Matching a desired formation energy within crystals that contain scandium

The aim is to identify, from 14 crystals that contain scandium, a crystal whose formation energy equals −2.0401 eV/atom with a tolerance of 0.1000 eV/atom. Candidates are calculated one after another with LDA in SIESTA 5.4.2. The table below gives the mean nearest-neighbour distance of each candidate, taken from previous calculations.

\begin{tabular}{lr}
\hline
candidate & mean nearest-neighbour distance (Å) \\
\hline
BaSc2B2O7 (R32) & 1.61 \\
ScAg2 (I4/mmm) & 2.83 \\
Sc2HgTe2S2 (R3m) & 2.61 \\
Sc3TlC (Pm-3m) & 2.42 \\
Sc3NiC4 (Immm) & 1.86 \\
NaScS2 (R-3m) & 2.61 \\
ScNbSi2O8 (I-4m2) & 1.69 \\
ScCo6Ge6 (P6/mmm) & 2.42 \\
Sc2ZrAs2S2 (Pmmm) & 2.57 \\
YSc2InN4 (P2/m) & 2.26 \\
ScGe2BiSe5 (R3m) & 2.68 \\
YScAlN3 (P3m1) & 2.19 \\
ScGe3BiTe6 (R3m) & 2.86 \\
Sc3Zn2InO8 (R-3m) & 2.02 \\
\hline
\end{tabular}

Among crystals that contain scandium, previous calculations show that a larger mean nearest-neighbour distance generally accompanies a higher formation energy. The selection is informed by this correlation. The search starts with YSc2InN4, yielding −1.8772 eV/atom. Since the result lies above the target, the next candidate should have a smaller mean nearest-neighbour distance. The choice is YScAlN3 (2.19 Å), giving −2.0843 eV/atom. This crystal thus satisfies the target, and the search ends after two runs in total.